The goal is a net spin moment per atom of 0.177 μB, with a tolerance of 0.040 μB. We go through 9 films that contain manganese one at a time and calculate the net spin moment per atom with LDA in VASP 6.6.1. The following table lists the mean nearest-neighbour distance for each candidate, taken from earlier calculations.

| candidate | crystal structure | film | mean nearest-neighbour distance (Å) |
|---|---|---|---|
| Mn3Ga(0001) | P6_3/mmc | 4.0 Å | 2.34 |
| MnNiP(010) | Pnma | 5.2 Å | 2.21 |
| MnTe(11-20) | NiAs type | 6.1 Å | 2.54 |
| MnSe(001) | – | 10 Å, Mn at the surface | 2.48 |
| MnAl2Ni(110) | P4/mmm | 5.9 Å | 2.42 |
| MnZnSe2(001) | – | 10 Å, Zn at the surface | 2.55 |
| MnIr(110) | P4/mmm | 3.7 Å | 2.57 |
| MnGa(110) | – | 9 Å, Ga at the surface | 2.53 |
| Mn5Ga3Sn2(110) | – | 9 Å, Sn at the surface | 2.54 |

For films that contain manganese, earlier results indicate that the mean nearest-neighbour distance and the net spin moment per atom mostly rise together. The search therefore picks candidates by their mean nearest-neighbour distance.

First, we calculate MnAl2Ni(110) and obtain 0.553 μB. The result lies above the target. We move to a smaller mean nearest-neighbour distance and take Mn3Ga(0001) (2.34 Å), which yields 0.163 μB. With this result, the crystal matches the target, and the search finishes.